The aim is to find the strain along [1-100] under uniaxial stress at which the density of Ba3Nb2O8 (R-3m) reaches 5.10 g/cm³, to within 0.01 g/cm³. This is answered with PBE calculations in GPAW. Runs may be carried out at 0, +1.5, +3 and +4.5 %, and at no other settings.

The first run, at 0 %, gives 5.17 g/cm³. It is known that stretching a crystal usually lowers its density. With the present value too high, the search therefore moves to +1.5 %, which returns 5.14 g/cm³.

The last two points, joined by a straight line, meet the target at around +3.5 %. Taking the nearest available setting, +3 %, the result is 5.10 g/cm³. This is within tolerance of the target, so the search ends here.